Question: which of 11 crystals of space group I-4m2 that contain oxygen has a shear modulus of 78 GPa, within 2 GPa? Shear modulus was calculated one candidate at a time with SevenNet-0 in SevenNet. Earlier calculations give the following volumes per atom for the candidates:

```
candidate,volume per atom (Å³)
Hf2SiGeO8,11.43
ZrSiGeSnO8,11.69
Zn4CdO5,13.25
Zr2SiGeO8,11.78
VSbO4,12.99
TaVBi2O8,15.51
LaNbSi2O8,12.17
LiFeSnO4,11.66
Ca2CrWO8,15.10
Ti2SiGeO8,10.42
SiGeSn2O8,11.51
```

Earlier results for crystals of space group I-4m2 that contain oxygen show that those with a larger volume per atom mostly have a lower shear modulus. That guides the choice here. I started with Ca2CrWO8. Result: 21 GPa. Too low. Moving to a smaller volume per atom, I ran Hf2SiGeO8 (volume per atom 11.43 Å³) and got 89 GPa. Fitting a line through the last two results gives a volume per atom of roughly 12.02 Å³. Of the remaining crystals, LaNbSi2O8 comes closest with 12.17 Å³, and gives 54 GPa. Linear estimate from the last two points: volume per atom about 11.66 Å³. Nearest candidate left: LiFeSnO4 at 11.66 Å³. Result: 36 GPa. LiFeSnO4 breaks the expected trend, which shows that volume per atom does not account for everything. Since the value is too low, a smaller volume per atom is needed. SiGeSn2O8, with 11.51 Å³, gives 78 GPa. That is close enough to 78 GPa to be within the tolerance, so this crystal is the one sought.